Adjustment of biaxial strain in its plane to set the minimum direct gap of GaInSeS (single layer)

This section determines, by GLLB-SC calculations in GPAW, the biaxial strain in its plane that brings the minimum direct gap of GaInSeS (single layer) to 3.26 eV within 0.01 eV. Before the calculations reported here, each structure was relaxed using r2SCAN. Runs can be performed at -0.75, 0, +0.75 and +1.5 %, and at no other setting.

Run 1: at 0 %, result 3.43 eV. Since the result lies above the target and one run fixes no direction, a further run is made at +1.5 %. It yields 3.26 eV. The deviation from 3.26 eV is within the tolerance. The search is complete after two runs.